### Ga3SbAs2 (Imm2): finding the share of Ga replaced by Al that gives a chosen lattice parameter a

At what share of Ga replaced by Al does the lattice parameter a of Ga3SbAs2 (Imm2) reach 4.180 Å, within 0.001 Å? Calculations with PBE in GPAW answer this question. The settings open to calculation are 0, 33.3, 50, 83.3 and 100 %.

The first run, at 100 %, gives 4.168 Å. The opening run sat at one end of the range of settings. Its value is too low. This leaves only the settings on one side. The search continues with 83.3 %, which yields 4.172 Å. A straight line through the last two runs reaches the target at about 50 %. The nearest available setting is 50 %, and it gives 4.175 Å. The direction was right, but the step was too short. At 33.3 %, further along, the value is 4.180 Å. This lies within the tolerance. The search ends here.

The table below lists all runs described above in the order in which they were made.

| share replaced (%) | a (Å) |
|---|---|
| 100 | 4.168 |
| 83.3 | 4.172 |
| 50 | 4.175 |
| 33.3 | 4.180 |